Selecting among crystals with the wurtzite structure by band gap

This part of the data set looks for a crystal among 8 crystals with the wurtzite structure whose band gap is 0.4 eV, to within 0.1 eV. Candidates are calculated one after the other with revPBE in ABINIT 10.8.3. The calculations start from crystal structures that had previously been relaxed with PBE.

For every candidate, the mean atomic mass is known in advance and is listed in the following table.

```
candidate	mean atomic mass (u)
AlN	20.5
SnC	65.4
GaN	41.9
BAs	42.9
ZnO	40.7
SiC	20.0
SiGe	50.4
InN	64.4
```

Since earlier results for crystals with the wurtzite structure show that those with a higher mean atomic mass mostly have a smaller band gap, the mean atomic mass served as a guide in choosing the next candidate.

A first calculation, for GaN, returns 1.8 eV. To bring the value down, the search turns to InN, which has a higher mean atomic mass of 64.4 u. Its result is 0.0 eV. To bring the value up, the search turns to SiGe, which has a lower mean atomic mass of 50.4 u. Its result is 0.4 eV. With this the search ended, since this crystal meets the target of 0.4 eV, after three runs in total.